**The biaxial strain in the (0001) plane needed for a set band gap of MgCl2 (R-3m)**

Runs with PBE+D3(BJ) in GPAW are to find the biaxial strain in the (0001) plane at which the band gap of MgCl2 (R-3m) is 5.393 eV, within 0.030 eV. The settings are limited to -1.2, 0, +1.2 and +2.4 %.

At +2.4 % the result is 5.234 eV. Since the first run already sat at an end of the range and came out too low, the search can only move the other way. +1.2 % gives 5.402 eV. This lies within tolerance. No further runs are needed. Interpolated between the runs, the setting for exactly 5.393 eV is about +1.26 %.